For TiAlCoMo (Pmmm), I searched for the biaxial strain in the (010) plane that gives a volume per atom of 14.30 Å³, within 0.05 Å³. The runs used PBE in GPAW. Any run would have to use one of -3, -1.5, 0, +1.5 and +3 %.

At 0 %, the first result is 14.07 Å³.

Right now the value is too low. Since stretching a crystal usually gives it more volume, I moved to +3 %. The value there is 14.52 Å³.

From the last two runs, a linear estimate gives about +1.5 %. The closest available choice is +1.5 %. The result there is 14.30 Å³.

That result meets the target within the tolerance. No further runs are needed.

I have put every run in the table below, in order.

| strain (%) | volume per atom (Å³) |
|---|---|
| 0 | 14.07 |
| 3 | 14.52 |
| 1.5 | 14.30 |